## Finding the biaxial strain in the (11-20) plane that gives LuYO3 (P3m1) the wanted strain normal to the plane

Goal: find the biaxial strain in the (11-20) plane at which LuYO3 (P3m1) has a strain normal to the plane of −0.84 %, give or take 0.20 %. Method: PET-MAD-S 1.6 in UPET 0.3.1. For this check, the available settings are -2, -1, +1 and +2 %, so the answer has to come from one of those.

Starting at −1 % gives 0.89 %. The value so far is too high. Since a crystal that is stretched in a plane usually gets thinner across it, the next run goes to +1 %, which gives −0.93 %. Close enough to the target of −0.84 %. Done after two runs. Interpolated, the setting for exactly −0.84 % is about +0.90 %.